The question was at which pressure the lattice parameter c of ScBO3 (R-3c) reached 15.2491 Å, within 0.0200 Å. I answered it with calculations using PET-OMat-S in UPET 0.3.1. Runs were possible at 0, 1.5, 3 and 6 GPa and at no other settings.

Starting at 6 GPa, I got 15.1058 Å. With the result too low, I used the fact that pressure usually shortens the lattice parameters to pick the side of the next step. 3 GPa gave 15.2582 Å. The result was within the tolerance, which ended the search after two runs.